This section determines the biaxial strain in the (0001) plane for which the volume per atom of SiSn (P3m1) is 26.879 Å³ within 0.020 Å³. All runs use GFN1-xTB in tblite. Runs are available at -1.5, -1, -0.5 and 0 % and at no intermediate or further settings.

At 0 %, the first calculation gives 27.326 Å³. So far the result is too high. From physics, stretching a crystal usually gives it more volume. Accordingly, -0.5 % was run next, and it gave 27.208 Å³. From the last two runs, a linear estimate gives roughly -1.89 %. The next run is therefore at -1.5 %, the nearest possible setting, and gives 26.884 Å³. Since this is close enough to 26.879 Å³, the search is complete.